# Matching a desired minimum optical phonon frequency within a set of crystals of three elements

Which of 11 crystals of three elements has a minimum optical phonon frequency of 111.9 cm⁻¹, within 4.0 cm⁻¹? We answer this by calculating candidates one by one with PET-OMAD-S in UPET 0.3.1.

Earlier calculations give the volume per atom for every candidate, as listed in the following table.

```
candidate  structure  volume per atom (Å³)
WMo3N4         P-3m1                   9.9
Si3Ge3Sn2        R3m                  24.4
Ga2BP3            Cc                  16.7
Al5BP6            Cm                  18.8
HfMoAs4           Cm                  17.9
ZnGeN2          R-3m                   9.5
ZnPdF6           R-3                  12.3
Ga2HgTe4         I-4                  31.2
La6MgIn       P4/mmm                  31.2
ZrTa2C3        P-3m1                  11.4
NbReSi4         C2/m                  13.6
```

The choice is guided by a trend seen in earlier results for crystals of three elements: a larger volume per atom mostly comes with a lower minimum optical phonon frequency.

The first candidate is La6MgIn, and its minimum optical phonon frequency comes out as 17.0 cm⁻¹.

That falls short, so a crystal with a smaller volume per atom is next. For NbReSi4, with a volume per atom of 13.6 Å³, we find 144.5 cm⁻¹.

Following a straight line through the previous two results leads to a volume per atom of about 18.1 Å³, so the next candidate is HfMoAs4, at 17.9 Å³. It gives 115.2 cm⁻¹.

This is the crystal that was sought, so the search ends here.